Crystals that contain barium: selecting by formation energy

Target: a formation energy of -0.886 eV/atom, within 0.100 eV/atom. Candidates: 16 crystals that contain barium. Method: MACE-MPA-0 in MACE, one calculation at a time.

We start from known values. Earlier calculations give the following mean nearest-neighbour distance for the candidates:

```
candidate             mean nearest-neighbour distance (Å)
BaMgC2O6 (R-3m)                                    1.5453
BaZnAsI (Pmm2)                                     2.8980
Ba2MnRuBi4 (I-4m2)                                 3.0968
Ba3PN (Pm-3m)                                      2.9157
Ba2SrHf3O9 (Cmmm)                                  2.2584
Ba3CaN2O (P4/mmm)                                  2.5417
Ba2YNbO6 (P4/mmm)                                  2.2504
BaSrTiO4 (I4mm)                                    2.1799
BaSr3Cu4O8 (Cm)                                    2.0657
BaSrZrTiO6 (P4/nmm)                                2.1734
BaCaTi2O6 (Fm-3m)                                  2.1466
BaSrZr2O6 (Pmm2)                                   2.2428
Ba3SrBr4O2 (Cm)                                    2.7816
BaSrO2 (P-6m2)                                     2.6741
Ba4Zr3SnO12 (P4/mmm)                               2.2876
Ba4Sn5PbO15 (P4/mmm)                               2.2538
```

The choice rests on earlier results for crystals that contain barium. In these, the mean nearest-neighbour distance and the formation energy mostly rise together.

BaSrZrTiO6 is calculated first. It gives -3.311 eV/atom. The value falls short. The choice moves to a larger mean nearest-neighbour distance: Ba2MnRuBi4, at 3.0968 Å. It gives -0.274 eV/atom. Draw a straight line through the last two results. The target falls at a mean nearest-neighbour distance of roughly 2.9107 Å. Next: Ba3PN, with 2.9157 Å. It gives -0.590 eV/atom. Linear estimate from the last two results: a mean nearest-neighbour distance of about 2.7461 Å. The nearest remaining candidate is Ba3SrBr4O2 (2.7816 Å). Result: -2.558 eV/atom. The last two results define a straight line. It meets the target near a mean nearest-neighbour distance of 2.8955 Å. Closest left: BaZnAsI, at 2.8980 Å, giving -0.836 eV/atom. That is close enough to -0.886 eV/atom. This crystal is the answer.